Target: a lattice parameter a of 4.6880 Å for Ca3NbO4 (Pm-3m), within 0.0100 Å, reached by adjusting the share of Ca replaced by Sr. Each run is an r2SCAN calculation in the unnamed plane-wave code. The available settings are limited to 0, 16.7, 50, 83.3 and 100 %.

The search begins at 0 %, which gives 4.6647 Å.

An extreme setting was used first and produced a result below the target. Only one side of the range is left to search. 16.7 % gave 4.7139 Å.

The results of 0 % and 16.7 %, two neighbouring settings, lie on either side of 4.6880 Å. Neither is within the tolerance, so no setting is found. The nearer result is that of 0 %, 4.6647 Å. Interpolating linearly gives an estimate of about 8 %.